Exercise: finding a target longitudinal speed of sound among crystals of space group P-6m2

We search 10 crystals of space group P-6m2 for a longitudinal speed of sound of 3.9 km/s, with a tolerance of 0.1 km/s, calculating one candidate at a time with MACE-MPA-0 in MACE 0.3.16. The table below lists the mean nearest-neighbour distance of every candidate, taken from earlier calculations.

```
candidate  mean nearest-neighbour distance (Å)
ZnIn2GeO6                               1.9849
Ni7Si4                                  2.3183
Nb4VC2N3                                2.2020
CoAg3                                   2.7817
NbNi6Mo                                 2.5514
Zn4Bi3Sb                                2.7885
La2Se2S                                 2.9202
Cu3Ru                                   2.5709
LaGaGe                                  2.7643
Co3Cu                                   2.4656
```

Previous work on crystals of space group P-6m2 shows that a larger mean nearest-neighbour distance mostly comes with a lower longitudinal speed of sound, which gives us a sensible order in which to try the candidates. We start with Zn4Bi3Sb. Its longitudinal speed of sound is calculated to be 2.7 km/s. This is too low, so the next candidate should have a smaller mean nearest-neighbour distance: Cu3Ru, with 2.5709 Å. It gives 5.0 km/s. The last two results, joined by a straight line, point to a mean nearest-neighbour distance near 2.6750 Å. We therefore try LaGaGe (2.7643 Å), the nearest remaining candidate, and obtain 4.3 km/s. Since the value is too high, we try CoAg3, whose mean nearest-neighbour distance is larger at 2.7817 Å. The result is 3.9 km/s. The target of 3.9 km/s is met within the tolerance, so this is the crystal we wanted.